Using VASP with PBEsol, we determined which biaxial strain in the (001) plane brings the density of MgF2 (rutile) to 3.27 g/cm³, allowing a deviation of 0.01 g/cm³. Runs are available at -3.6, -2.4, -1.2 and 0 % and at no other settings.

At 0 %, the calculated value is 3.17 g/cm³. Given that stretching a crystal usually lowers its density, and that the value found so far is too low, the search continues at −2.4 %. The result there is 3.27 g/cm³. With the target of 3.27 g/cm³ now matched within the tolerance, the search ends after two runs.